Among 11 crystals that contain oxygen, the aim is to find one with a density of 6.42 g/cm³, within 0.20 g/cm³, by calculating the density with revTPSS in VASP 6.6.1 for one candidate after another.

The following table gives the known mean atomic mass of each candidate.

```json
[
  {"candidate": "CaTiO3", "structure": "cubic perovskite", "mean atomic mass (u)": 27.19},
  {"candidate": "TiGe2O6", "structure": "C2/c", "mean atomic mass (u)": 32.12},
  {"candidate": "Li2O", "structure": "Pn-3m", "mean atomic mass (u)": 9.96},
  {"candidate": "CaMoPb2O6", "structure": "Fm-3m", "mean atomic mass (u)": 64.64},
  {"candidate": "KLaHf2O6", "structure": "P4/mmm", "mean atomic mass (u)": 63.10},
  {"candidate": "BaAl2SnO6", "structure": "I-42m", "mean atomic mass (u)": 40.60},
  {"candidate": "PbAs2O6", "structure": "P-31m", "mean atomic mass (u)": 50.34},
  {"candidate": "Sr3PbO", "structure": "Pm-3m", "mean atomic mass (u)": 97.21},
  {"candidate": "Li2TaAsO6", "structure": "R-3", "mean atomic mass (u)": 36.57},
  {"candidate": "ScNbO4", "structure": "P-4m2", "mean atomic mass (u)": 33.64},
  {"candidate": "SiO2", "structure": "Pnma", "mean atomic mass (u)": 20.03}
]
```

For crystals that contain oxygen, earlier results indicate that the density is mostly higher where the mean atomic mass is higher. The search uses this as a guide.

1. Calculated first, CaTiO3 gives 3.87 g/cm³.
2. The value falls short, so the choice falls on a higher mean atomic mass: CaMoPb2O6 (64.64 u) yields 7.48 g/cm³.
3. On a straight line through the two latest results, the target lies near a mean atomic mass of 53.64 u. Among the remaining candidates, PbAs2O6 (50.34 u) is closest and yields 6.50 g/cm³.

Since this is within the tolerance of the target value, this crystal is the one that was looked for, found after three runs.